# Screening sheets that contain bismuth for a chosen ionisation energy

We are looking for an ionisation energy of 5.903 eV, within 0.070 eV, among 11 sheets that contain bismuth. The ionisation energy is calculated for one crystal at a time, with HSE06@PBE in GPAW. Keep in mind that the geometries come from an earlier relaxation with r2SCAN+D3(BJ).

Here is the band gap of each candidate, taken from earlier calculations.

| candidate | form | band gap (eV) |
|---|---|---|
| Bi2S3 | parallel, S over Bi | 1.475 |
| BiI3 | 2 layers | 3.183 |
| Bi2Te3 | 2 layers | 0.980 |
| AgBiP2Se6 | 4 layers | 2.034 |
| BiSb3Se6 | 2 layers | 0.742 |
| Bi2Sb2Te5Se | 2 layers | 0.767 |
| BiSbTeSe2 | 3 layers | 1.052 |
| Bi2TeSe2 | parallel, Se over Te | 1.295 |
| SrBiS2F | 2 layers | 1.046 |
| BiBrO | 2 layers | 3.148 |
| AgBiCl2O | single layer | 2.576 |

For sheets that contain bismuth, earlier results show the band gap and the ionisation energy mostly rising together, so a larger band gap suggests a higher ionisation energy. That guides our choice.

We start with Bi2S3, which gives 6.569 eV. Too high a result points to a smaller band gap, and BiSb3Se6, at 0.742 eV, is calculated next, yielding 5.540 eV. Drawing a straight line through the last two points, we expect the target near a band gap of 1.001 eV. The closest candidate left is Bi2Te3, at 0.980 eV. Its result is 5.259 eV. So Bi2Te3 did not behave as the rule of thumb predicts. The band gap does not tell the whole story, but we continue the search. Since the result is too low, Bi2TeSe2 comes next. Its band gap of 1.295 eV is larger. The calculation gives 5.890 eV. So this crystal is the one we were looking for.